## Identifying a crystal of suitable effective hole mass among crystals of space group P3m1 that contain arsenic

The search covers 13 crystals of space group P3m1 that contain arsenic and seeks an effective hole mass of 0.25 mₑ, within 0.01 mₑ. The effective hole mass of each candidate is calculated separately with r2SCAN in VASP.

The table below lists the band gap of every candidate, taken from earlier calculations.

```
candidate   band gap (eV)
YInAsN              1.271
AlIn3AsP3           1.068
Al3SbAsP            0.792
Al5In3As8           1.098
LuMgCuAs2           0.524
B3AsP2              1.262
Al6Sb3As2P          0.784
SrMg2AsP            1.716
Al2In6AsP7          1.449
Ga6As5P             1.029
B3Sb2As             0.842
Al3Ga3AsP5          1.601
Al3As2P             1.729
```

Earlier results for crystals of space group P3m1 that contain arsenic show that those with a larger band gap mostly have a larger effective hole mass. This guides the choice of candidates.

First, B3Sb2As is calculated, giving an effective hole mass of 0.20 mₑ. To raise the value, the next candidate is B3AsP2, with a larger band gap of 1.262 eV. Its result is 0.25 mₑ. This is the crystal that was looked for, and the search ends.